For GaInSb2 (P3m1), the biaxial strain in the (0001) plane was sought at which the in-plane stress equalled −1.048 GPa to within 0.200 GPa. The runs used LDA in VASP 6.6.1. Only the settings -2, -1, +1 and +2 % were available for the runs.

The search began at +2 %, which gave 1.983 GPa. The current value was too high, and more stretching needs more tensile stress. Accordingly, −1 % was chosen as the next setting. Its run gave −1.120 GPa. With −1.120 GPa at −1 %, the target was met. In total, two runs were made. Interpolating between the runs, exactly −1.048 GPa would have been reached at about −0.93 %.